At what pressure does MgGe2SnO4 (P4mm) reach a lattice parameter a of 3.811 Å, to within 0.002 Å? I run rVV10 calculations in VASP to answer that. I can run the calculations at 0, 1.5, 3 and 6 GPa and at no other settings.

My first run is at 3 GPa. It gives 3.800 Å.

The value so far is too low. Since pressure usually shortens the lattice parameters, I move to 1.5 GPa, which gives 3.811 Å. This meets the target 3.811 Å within the tolerance, so no further runs are needed.